### Screening crystals that contain indium for volume per atom

This section identifies which of 14 crystals that contain indium has a volume per atom of 13.661 Å³, within 0.800 Å³. The volume per atom is calculated for one candidate at a time with r2SCAN in the unnamed code. The table below lists the candidates together with their known mean atomic mass.

```
candidate	mean atomic mass (u)
InCuAuSn (P3m1)	123.51
InAu4Sn2Sb (I4/mmm)	157.73
LiY6In (P-6m2)	81.90
ScInN2 (Imma)	46.95
GaIn2B3P3N3 (P31m)	38.89
ErNbInC (P6_3mc)	96.75
In2SbAs (I-42m)	106.58
ScAlIn2O4 (P-3m1)	45.70
ScGa2InS6 (P-3m1)	49.16
GaIn2BP4 (Pm)	54.26
AlGaIn2Te4 (I-42m)	104.59
Al2Ga3InP6 (Cm)	46.98
In4CdAs4O (R3m)	88.74
Al2InN3 (P-3m1)	35.13
```

The choice of candidates rests on a trend seen in earlier results for crystals that contain indium, where a higher mean atomic mass mostly comes with a larger volume per atom.

ScGa2InS6 is taken first and gives 20.918 Å³.

A result above the target calls for a crystal with a lower mean atomic mass. The next candidate, Al2InN3 (35.13 u), gives 9.689 Å³.

Joining the two latest results by a straight line gives a mean atomic mass of roughly 40.09 u for the target. Among those left, GaIn2B3P3N3 (38.89 u) is nearest, and its result is 13.154 Å³.

This crystal thus meets the target of 13.661 Å³ within the tolerance and ends the search after three runs.